### Reaching a wanted mean nearest-neighbour distance in WSeS (Pm): a scan of the biaxial strain in the (001) plane

The aim is to find the biaxial strain in the (001) plane at which the mean nearest-neighbour distance of WSeS (Pm) reaches 2.4421 Å, within 0.0010 Å. Calculations with GFN1-xTB in tblite are used to answer this. At settings other than -3.6, -2.4, -1.2 and 0 %, no runs could be done.

We start at 0 %, which gives 2.4492 Å. Up to this point the value was too high. It is known that stretching a crystal usually moves its atoms apart, so the search moved to -2.4 % and obtained 2.4355 Å. A straight line through the last two runs reaches the target at about -1.2 %. The nearest available setting is -1.2 %, which gives 2.4421 Å. This is within the tolerance, so the search ended after three runs.